**Finding a given elastic constant C12 among crystals that contain lithium**

We look for an elastic constant C12 of 176.65 GPa, within 7.00 GPa, among 9 crystals that contain lithium. Each candidate gets its own PBEsol calculation in CP2K. The table lists the formation energy of each candidate from earlier calculations.

| candidate | structure | formation energy (eV/atom) |
|---|---|---|
| LiInSe2 | I4_1/amd | -0.76 |
| LiMgAuPd | F-43m | -0.50 |
| Li2GaPt | F-43m | -0.63 |
| LiZnPTe4 | I-4 | -0.25 |
| LiInS2 | I4_1/amd | -0.93 |
| LiCrRu2 | Heusler | 0.14 |
| LiRu2W | Heusler | -0.01 |
| CsLiI2 | P-3m1 | -1.48 |
| Li3Cl2F | I4/mmm | -2.17 |

We rely on a trend seen in crystals that contain lithium. There, the elastic constant C12 is mostly higher when the formation energy is higher. The trend applies only to crystals that contain lithium. We start with CsLiI2, which gives 8.49 GPa. This is too low. The next candidate should have a higher formation energy. LiRu2W, at -0.01 eV/atom, gives 178.90 GPa. The result matches the target within the tolerance. The search ends with this crystal after two runs.